### Targeting a specified maximum zone-centre phonon frequency without LO shift in GaSe (P6_3/mmc) through control of biaxial strain in the (0001) plane

This search seeks the biaxial strain in the (0001) plane for which GaSe (P6_3/mmc) has a maximum zone-centre phonon frequency without LO shift of 311 cm⁻¹, with a tolerance of 1 cm⁻¹. Each run is a PET-MAD-S 1.6+D3(BJ) calculation performed in UPET. Calculations are available only at the following settings: -2.25, -1.5, -0.75 and 0 %.

At −0.75 %, the initial calculation yields 307 cm⁻¹. As the result falls short of the target and its dependence on the setting is not yet known, a second point is taken at 0 %, which gives 304 cm⁻¹. A linear estimate from the two latest runs gives approximately −1.75 %. The nearest available setting is −1.5 %, where the result is 311 cm⁻¹. The target of 311 cm⁻¹ is thereby met within the tolerance, and the search stops here.

All runs of this study are tabulated below in the order of their execution.

| strain (%) | max. phonon at Γ, no LO shift (cm⁻¹) |
|---|---|
| −0.75 | 307 |
| 0 | 304 |
| −1.5 | 311 |